# Matching a required Young's modulus among crystals of space group P2/m that contain carbon

Among 11 crystals of space group P2/m that contain carbon, one with a Young's modulus of 192.8 GPa, within 9.0 GPa, is sought. Calculations use PET-MAD-S 1.6 in UPET, one candidate per run. The formation energy of each candidate is known from earlier calculations and is listed below.

| candidate | formation energy (eV/atom) |
|---|---|
| AlAgB4C4 | -0.0112 |
| Nb6CN5 | -1.0877 |
| Ti8CN3 | -1.3179 |
| Ta5NbV2C8 | -0.6826 |
| HfTaC2 | -0.9531 |
| Ti2NbMoC4 | -0.7194 |
| Hf3Mo3CN5 | -1.0014 |
| GaAgB4C4 | 0.1309 |
| Hf3Ti3CN5 | -1.8189 |
| Li3AgB4C4 | -0.2635 |
| InAgB4C4 | 0.2095 |

For crystals of space group P2/m that contain carbon, earlier results link a higher formation energy to a lower Young's modulus in most cases. This trend guides which candidate comes next.

Hf3Mo3CN5 is calculated first and gives 227.2 GPa. The result is above target. Next is Ti2NbMoC4, with a higher formation energy of -0.7194 eV/atom, giving 384.1 GPa. The rule of thumb fails for Ti2NbMoC4: its result is further from the target. Factors besides formation energy play a part. To bring the value down, GaAgB4C4 (formation energy 0.1309 eV/atom, so higher) is tried: 181.6 GPa. The last two results, joined by a straight line, point to a formation energy of about 0.0839 eV/atom. Next is AlAgB4C4 (-0.0112 eV/atom): 196.3 GPa. With this result inside the tolerance, this crystal is the answer. The search ends.